Which of 8 crystals that contain sulfur has a maximum zone-centre phonon frequency without LO shift of 344.42 cm⁻¹, within 7.00 cm⁻¹? To find out, we calculate the maximum zone-centre phonon frequency without LO shift of one candidate after another with PBE+D3(BJ) in the unnamed code. The following table lists the volume per atom of each candidate, taken from earlier calculations.

\begin{tabular}{lr}
\hline
candidate & volume per atom (Å³) \\
\hline
Mo4Se3S5 (P3m1) & 18.2 \\
Mo2SeS3 (P3m1) & 17.9 \\
Sb4Te3S3 (P2/m) & 27.5 \\
Nb2TeS3 (Pmn2\_1) & 20.6 \\
P4SeS5 (Cm) & 19.1 \\
PtSnSe2S2 (P2/m) & 21.6 \\
Lu2SeS2 (P-3m1) & 30.2 \\
CrMoSO5 (Pm) & 17.2 \\
\hline
\end{tabular}

Earlier results for crystals that contain sulfur show that those with a larger volume per atom mostly have a lower maximum zone-centre phonon frequency without LO shift. This guides the choice of the next candidate.

The search begins with Mo2SeS3. Its calculated maximum zone-centre phonon frequency without LO shift is 461.20 cm⁻¹.

To bring the value down, we go to a larger volume per atom. The candidate Nb2TeS3, at 20.6 Å³, gives 387.70 cm⁻¹.

Following a straight line through the last two results, the target should lie near a volume per atom of 22.2 Å³. The closest remaining candidate, PtSnSe2S2 at 21.6 Å³, gives 300.65 cm⁻¹.

According to the search rule and the results of the three runs made so far, the wanted volume per atom lies between 20.6 Å³ and 21.6 Å³. None of the crystals not yet tried lies in that range. The search therefore ends without a match, the closest result being that of Nb2TeS3 at 387.70 cm⁻¹.